## Search over thickness of a hydrogen-capped film with (0001) faces for a target band gap of Si (P6_3/mmc)

The question was at which thickness of a hydrogen-capped film with (0001) faces the band gap of Si (P6_3/mmc) reached 1.22 eV, within 0.03 eV. I answered it with calculations using PBEsol in GPAW 26.7.0. Before these runs, the structures had already been relaxed with PBE. Runs were possible at 6.4, 9.5, 12.7 and 15.9 Å and at no other settings.

I started at 12.7 Å, which gave 0.75 eV. This was too low. With only one result I could not tell which way to move, so the second run was at 15.9 Å, giving 0.67 eV. The result moved the wrong way, so the next setting was 9.5 Å, on the opposite side. It gave 0.90 eV. That moved in the right direction but fell short, so I went further, to 6.4 Å, which gave 1.24 eV. The result was within the tolerance, which ended the search after four runs.